You wanted to know at which biaxial strain in the (001) plane GaAs (zinc blende) has a volume per atom of 21.6 Å³, to within 0.1 Å³. I ran PBE+D4 in VASP at several settings to find out. For the setting itself, the options are limited to -4.5, -3, -1.5 and 0 %.

The run at 0 % came first, with 22.7 Å³. With the current value too high, and given that stretching a crystal usually gives it more volume, the sensible next step was -3 %. It produced 22.0 Å³. A straight line through the last two runs reaches the target at about -4.7 %. The nearest setting available is -4.5 %, which gave 21.6 Å³. With that, the target of 21.6 Å³ is met within the tolerance, and the search is done.

In case it helps, the table below has each of these runs, in the order they were made.

\begin{tabular}{lr}
\hline
strain (\%) & volume per atom (Å³) \\
\hline
0 & 22.7 \\
-3 & 22.0 \\
-4.5 & 21.6 \\
\hline
\end{tabular}